This search goes through 13 crystals of the Cu3Au type to find a transverse speed of sound of 3.31 km/s, within 0.08 km/s. We calculate the transverse speed of sound with PBE in GPAW 26.7.0 for one crystal at a time.

Earlier calculations give the volume per atom of each candidate, as the following table lists.

```json
[
  {"candidate": "PtRu3", "volume per atom (Å³)": 14.16},
  {"candidate": "Fe3Sb", "volume per atom (Å³)": 14.16},
  {"candidate": "NbCo3", "volume per atom (Å³)": 12.00},
  {"candidate": "Mg3Bi", "volume per atom (Å³)": 24.49},
  {"candidate": "NbRh3", "volume per atom (Å³)": 14.79},
  {"candidate": "HfRh3", "volume per atom (Å³)": 15.44},
  {"candidate": "Ni3Ge", "volume per atom (Å³)": 11.44},
  {"candidate": "YIn3", "volume per atom (Å³)": 24.94},
  {"candidate": "Ag3Au", "volume per atom (Å³)": 17.85},
  {"candidate": "LuAl3", "volume per atom (Å³)": 18.42},
  {"candidate": "LuGa3", "volume per atom (Å³)": 18.74},
  {"candidate": "Co3Mo", "volume per atom (Å³)": 11.58},
  {"candidate": "NbIr3", "volume per atom (Å³)": 15.01}
]
```

Earlier results for crystals of the Cu3Au type guide the search. In these crystals, the transverse speed of sound is mostly lower when the volume per atom is larger.

Starting with LuGa3, we find a transverse speed of sound of 2.12 km/s. A smaller volume per atom should raise the value, so we try NbCo3 (12.00 Å³) and find 3.79 km/s. A larger volume per atom should bring the value down, so we try NbRh3 (14.79 Å³) and find 3.60 km/s. A straight line through the last two results puts the target at a volume per atom of about 19.05 Å³. Among the crystals left, LuAl3 comes nearest with 18.42 Å³, and it gives 3.31 km/s. So the search ends here, with the crystal it looks for.